This section asks which biaxial strain in the (001) plane gives Ti2W (I4/mmm) a mean nearest-neighbour distance of 2.6747 Å, within 0.0010 Å. Each run is a PBEsol calculation in VASP. Runs are only possible at the following settings: -1.5, -0.75, 0, +0.75 and +1.5 %.

We start at 0 %, which gives 2.6879 Å. It is well established that stretching a crystal usually moves its atoms apart. With the current value too high, the sensible next choice is -1.5 %, and it yields 2.6747 Å. This is close enough to the target of 2.6747 Å, within the tolerance, and the search ends after two runs.